This section looks for a density of 6.93 g/cm³, to within 0.10 g/cm³, among 12 crystals that contain zinc. The density of each candidate is computed separately with r2SCAN in VASP.

The known mean atomic mass of the candidates is as follows.

| candidate | mean atomic mass (u) |
|---|---|
| Hf2ZnO5 (Cmcm) | 62.8 |
| K4ZnP2 (R-3m) | 40.5 |
| Zn2Ga5Ge (P3m1) | 69.0 |
| ZnCdSiGeO6 (R3) | 37.4 |
| MgZn2Se2S (P3m1) | 57.5 |
| MgZn5O6 (P3m1) | 37.3 |
| Ba2ZnGeO5 (Pmm2) | 54.7 |
| Zn6Bi3As (R-3m) | 109.4 |
| ZnCd3Te4 (Cmmm) | 114.1 |
| ZnHg3SeS3 (Pm) | 105.3 |
| Sc3Zn (Cu3Au type) | 50.1 |
| Zn2CdSeS2 (P3m1) | 64.4 |

Earlier results for crystals that contain zinc show that those with a higher mean atomic mass mostly have a higher density. This trend guides the choice of candidates.

We start with Sc3Zn, which gives 3.92 g/cm³. This is too low, so a crystal with a higher mean atomic mass is next: ZnHg3SeS3, with a mean atomic mass of 105.3 u. It gives 6.94 g/cm³. At 6.94 g/cm³, the result for ZnHg3SeS3 satisfies the target of 6.93 g/cm³. In total, two runs were made.